The question for HfTi3O8 (C222) is at which biaxial strain in the (100) plane its minimum direct gap reaches 2.13 eV, within 0.01 eV. We answer it with PBEsol calculations in VASP. The setup allows runs at -3, -1.5, 0, +1.5 and +3 % only, and nothing in between.

At +1.5 %, the starting point, the result is 2.31 eV. The value is above the target. With only one point we cannot yet see the direction, so the next run was at +3 %, giving 2.33 eV. That moved away from the target, so we turned around and ran -1.5 %, which gives 2.21 eV. A straight line through the last two runs reaches the target at about -4.5 %. The nearest setting available is -3 %, and it gives 2.13 eV. That result falls inside the tolerance, and the search ends after four runs.

All runs mentioned above appear in the table below, in the same order in which they were made.

```
strain (%)	minimum direct gap (eV)
1.5	2.31
3	2.33
-1.5	2.21
-3	2.13
```